Finding the strain along [11-20] under uniaxial stress that gives TaB2 (P6/mmm) the wanted mean nearest-neighbour distance

The mean nearest-neighbour distance of TaB2 (P6/mmm) should come to 1.9749 Å, within 0.0020 Å. I searched for the strain along [11-20] under uniaxial stress that does this, using r2SCAN in the unnamed plane-wave code. We can only run it at -3.6, -2.4, -1.2 and 0 %.

First I tried 0 %. The result was 1.9996 Å. The value is too high. From physics, stretching a crystal usually moves its atoms apart. So the next run uses −1.2 %. The result is 1.9875 Å. A straight line through the two latest results hits the target near −2.4 %. The nearest setting is −2.4 %, and there the result was 1.9756 Å. This lies within the tolerance of the target. The search took three runs.